A maximum zone-centre phonon frequency without LO shift of 713.0 cm⁻¹, within 10.0 cm⁻¹, is the target. The 12 candidates are crystals of space group R-3m that contain nitrogen, and each is calculated individually with PET-OMat-S+D3(BJ) in UPET.

Earlier calculations give the bulk modulus of every candidate. These values are collected in the table below.

```
candidate   bulk modulus (GPa)
Sc3In2N5                186.87
ZnSiN2                  257.74
Ti3Si3N8                248.69
Hf3Si3N8                231.99
Si3Ge3N8                265.81
Sc2Al2InN5              210.29
MgGeN2                  179.44
Y2In3N5                 165.36
Zr3Si3N8                219.18
Sc2AlInN4               202.48
HfGe5N8                 205.69
YInN2                   163.08
```

Within crystals of space group R-3m that contain nitrogen, earlier results show a trend. Those whose bulk modulus is higher mostly have a maximum zone-centre phonon frequency without LO shift that is higher. This trend guides which candidate is taken next.

Beginning with ZnSiN2, the calculated maximum zone-centre phonon frequency without LO shift is 734.1 cm⁻¹. The result is above the target. The next candidate, Ti3Si3N8, has a lower bulk modulus of 248.69 GPa and gives 894.8 cm⁻¹. The rule of thumb fails for Ti3Si3N8, whose result moved away from the target. The bulk modulus does not determine everything. Since the result lies above the target, a crystal with a lower bulk modulus is taken next: Sc2AlInN4, at 202.48 GPa, which gives 669.9 cm⁻¹. A straight line through the last two results puts the target at a bulk modulus of about 211.34 GPa. Of the crystals left, Sc2Al2InN5 comes nearest (210.29 GPa) and gives 709.3 cm⁻¹. With this result, the target of 713.0 cm⁻¹ is met within the tolerance. The crystal sought has thus been found.